### Selecting among crystals that contain barium by minimum direct gap

The search covers 10 crystals that contain barium for a minimum direct gap of 0.431 eV ± 0.100 eV. Each candidate is calculated separately with PBEsol in VASP 6.6.1. The candidates, with their known mean atomic mass:

\begin{tabular}{lr}
\hline
candidate & mean atomic mass (u) \\
\hline
Ba2ZrPbO6 (Fm-3m) & 67 \\
BaSnP2O8 (P-3m1) & 37 \\
BaMg2P2 (P-3m1) & 50 \\
Ba3In2Cl2O5 (I4/mmm) & 66 \\
KBaF3 (cubic perovskite) & 47 \\
Ba4Ti2PtO10 (Cmce) & 59 \\
BaZr2PbO6 (I4mm) & 62 \\
BaPdTe (I4\_1md) & 124 \\
Ba3Ge2 (P4\_32\_12) & 111 \\
BaNbNO2 (P4mm) & 55 \\
\hline
\end{tabular}

Earlier results for crystals that contain barium mostly pair a higher mean atomic mass with a smaller minimum direct gap. The next candidate is chosen on that basis.

1. The search starts with Ba4Ti2PtO10: minimum direct gap is 2.022 eV.
2. Ba3Ge2 follows, chosen for its higher mean atomic mass of 111 u. Result: 0.411 eV.

With this result inside the tolerance, this crystal is the answer. The search ends.